The question is at which pressure the lattice parameter a of CaSnCl4 (P4/nmm) reaches 5.1885 Å, within 0.0090 Å. I answer it with rev-vdW-DF2 calculations in VASP 6.6.1. Only the following settings can be run: 0, 1, 2, 3 and 4 GPa.

At 3 GPa the result is 5.1688 Å.

The value so far is too low. Since pressure usually shortens the lattice parameters, I moved to 2 GPa, which gave 5.2135 Å. Conclusion: no available setting gives 5.1885 Å within tolerance. The results for 2 GPa and 3 GPa, which sit next to each other, fall on either side of it. 3 GPa comes closest with 5.1688 Å. Interpolating linearly between the two, I expect the target at about 2.6 GPa.